At what pressure is the electronic permittivity of S (P3_221) equal to 9.4, within 0.3? We settle this with PBE+D3(BJ) calculations in VASP. Calculations can be done at 0, 1.5, 3 and 4.5 GPa and at no other settings.

Our first calculation is at 0 GPa, and it gives 6.0.

We started at the edge of the range and landed too low. From here the search can only go one way, so we try 1.5 GPa. This gives 7.4.

A linear estimate from the last two points puts the target near 3.6 GPa, so we run at 3 GPa, the closest setting, and get 8.8.

Right direction, too small a step. Going on to 4.5 GPa gives 10.2.

So the search ends without a match. Between 3 GPa and 4.5 GPa the result crosses 9.4, yet both results miss the tolerance. We report 3 GPa, which gives 8.8, as the closest. A linear estimate puts the target at about 3.6 GPa.